Which of the crystals of space group R3 has the wanted minimum direct gap

Problem: which of the 12 crystals of space group R3 has a minimum direct gap of 1.941 eV, to within 0.200 eV? The minimum direct gap is calculated with PBE in SIESTA 5.4.2, one candidate at a time.

We begin with the volume per atom of each candidate, known from earlier calculations.

\begin{tabular}{lr}
\hline
candidate & volume per atom (Å³) \\
\hline
LiTa2AgO6 & 11.856 \\
ScAl2GaO6 & 9.797 \\
TaNbAg2O6 & 12.554 \\
Mg2TiGeS6 & 19.953 \\
YAlIn2O6 & 12.538 \\
YScAlInO6 & 11.798 \\
LiTi2SbS6 & 20.447 \\
Sc3AlO6 & 11.059 \\
ZrZn2GeO6 & 11.060 \\
NaLiBi2O6 & 13.569 \\
LiNbWO6 & 12.131 \\
Na2TaNbS6 & 21.931 \\
\hline
\end{tabular}

Earlier results for crystals of space group R3 show that those with a larger volume per atom mostly have a smaller minimum direct gap. This guides the choice.

The first candidate is YScAlInO6. Its minimum direct gap comes out at 3.781 eV.

Since the value exceeds the target, we choose a larger volume per atom: Mg2TiGeS6 (19.953 Å³), which gives 0.354 eV.

The value is too low. Moving to a smaller volume per atom, TaNbAg2O6 (12.554 Å³) gives 1.988 eV.

That is close enough to the target, so this crystal is the answer.